In this search, the setting that changes is the shear strain ε_xy, and the goal is a shortest interatomic distance of 2.624 Å for InAs (zinc blende), within 0.001 Å. All runs use PBEsol in the unnamed plane-wave code. Only the following settings can be computed: 0, +0.29, +0.57, +0.86, +1.14, +1.43 and +2 %.

A first calculation at 0 % yields 2.636 Å. The first run already used a setting at one end of the available range, and its result came out too high. That leaves only settings on one side to try, so the next run uses +0.29 %. It gives 2.634 Å. Drawing a straight line through the two most recent results points to about +1.74 %. We take the closest setting, +2 %, and get 2.625 Å. The value now falls within the accepted range around the target, so the search is complete after three runs.